Goal: a volume per atom of 10.086 Å³ for B5P4N (Cm), within 0.010 Å³, by choosing the strain along [010] under uniaxial stress. Method: PBEsol, run in VASP 6.6.1. Runs are available only at -3, -2, -1 and 0 %.

The search starts at 0 %, which gives 10.328 Å³.

So far the value is too high. We know that stretching a crystal usually gives it more volume. The search therefore moves to -1 %. The result is 10.249 Å³.

The last two runs define a straight line. That line hits the target at roughly -3.1 %. The run at -3 %, the nearest setting, gives 10.091 Å³.

This meets the target within the tolerance. The search took three runs.